# Shear modulus of crystals that contain antimony: search for a target value

The search looks among 11 crystals that contain antimony for one with a shear modulus of 32.97 GPa, within 0.60 GPa. Candidates are calculated one by one with PBEsol+D3 in SIESTA.

The table lists the volume per atom of each candidate from earlier calculations.

| candidate | structure | volume per atom (Å³) |
|---|---|---|
| AlInSbP | P3m1 | 27.094 |
| Al2SbAs | P3m1 | 25.981 |
| GaAlSb2 | P3m1 | 28.897 |
| AlGa2Sb3 | P3m1 | 28.709 |
| BiSbSe3 | R3m | 26.828 |
| Al3SbAsP | P3m1 | 24.017 |
| CuSbN2 | I-42d | 13.250 |
| K2BiSbO6 | R3 | 16.442 |
| CsKAgSbCl6 | F-43m | 28.252 |
| Ga2SbP | P-4m2 | 24.058 |
| InSb | zinc blende | 34.492 |

The choice among crystals that contain antimony is guided by earlier results. Within crystals that contain antimony, a larger volume per atom mostly comes with a lower shear modulus.

1. AlGa2Sb3 comes first and gives a shear modulus of 31.12 GPa.
2. With the value too low, the next candidate is AlInSbP, with a smaller volume per atom (27.094 Å³). It yields 28.70 GPa.
3. Against expectation, AlInSbP gives a value further from the target. The volume per atom is not the whole story, and further candidates follow. Since the value is below the target, Al3SbAsP is chosen for its smaller volume per atom of 24.017 Å³. Its result is 36.52 GPa.
4. A straight line through the last two results puts the target at a volume per atom of about 25.414 Å³. Al2SbAs comes nearest among those left, at 25.981 Å³, and gives 32.68 GPa.

The crystal matches the target of 32.97 GPa. The search ends after four runs.